The question here is at which biaxial strain in the (100) plane the in-plane stress of ThCN (C2/m) reaches -2.77 GPa, within 0.20 GPa. We answer it with SevenNet-l3i5 calculations in SevenNet. Runs can be done at -2, -1, +1 and +2 %, but not at any setting in between or beyond.

Our starting point is +2 %, which gives 2.13 GPa.
The current result is too high. Given that more stretching needs more tensile stress, the setting +1 % is the sensible next step, and it yields 1.32 GPa.
The change helped, just not enough, so we push on to -1 %. The result there is -1.44 GPa.
Drawing a straight line through the last two points puts the target near -2.0 %, so we run at -2 %, the closest setting available, and get -2.87 GPa.
That is close enough to the target of -2.77 GPa, so the search ends after four runs.